## Finding the pressure that gives LaScAl2O6 (P4/mmm) a chosen volume per atom

Calculations with r2SCAN+rVV10 in VASP locate the pressure at which the volume per atom of LaScAl2O6 (P4/mmm) comes to 9.937 Å³, accepting a deviation of 0.020 Å³. We compute this quantity only at 0, 3, 6 and 9 GPa.

At 0 GPa, the calculation yields 10.061 Å³. Because pressure lowers the volume per atom and the present value is too high, we choose 6 GPa as the next setting. It gives 9.800 Å³.

A linear estimate from the last two runs puts the target near 2.9 GPa, so we run at 3 GPa, the closest available setting, and obtain 9.929 Å³. This run satisfies the tolerance and completes the search.